The 12 crystals that contain sulfur considered here are calculated one at a time with PBEsol+D3 in GPAW, until one gives a band gap of 2.259 eV within 0.100 eV.

For all candidates the mean atomic mass is available in advance:

\begin{tabular}{lrr}
\hline
candidate & structure & mean atomic mass (u) \\
\hline
SiS2 & Ibam & 30.7 \\
ZnS & wurtzite & 48.7 \\
GaBiS3 & R3c & 75.0 \\
GaS & R-3m & 50.9 \\
In2SeS & R3m & 85.2 \\
Ga2CdS4 & spinel & 54.3 \\
Cu3AsS4 & P-43m & 49.2 \\
Ga2SeS & P6\_3mc & 62.6 \\
Na3PS4 & I-43m & 28.5 \\
AgGaS2 & I-42d & 60.4 \\
GaS & NiAs type & 50.9 \\
MgS & rock salt & 28.2 \\
\hline
\end{tabular}

Among crystals that contain sulfur, a higher mean atomic mass has mostly gone with a smaller band gap in earlier results, and the choice is guided by this. The first candidate is AgGaS2, with a band gap of 0.917 eV. With the result below the target, SiS2 follows, having a mean atomic mass of 30.7 u, which is lower. Its result is 2.439 eV. With the result above the target, Cu3AsS4 follows, having a mean atomic mass of 49.2 u, which is higher. Its result is 0.000 eV. The value lies below the target, so ZnS, whose mean atomic mass of 48.7 u is lower, is calculated next, giving 2.280 eV. As the value meets the target of 2.259 eV within the tolerance, the search ends with this crystal.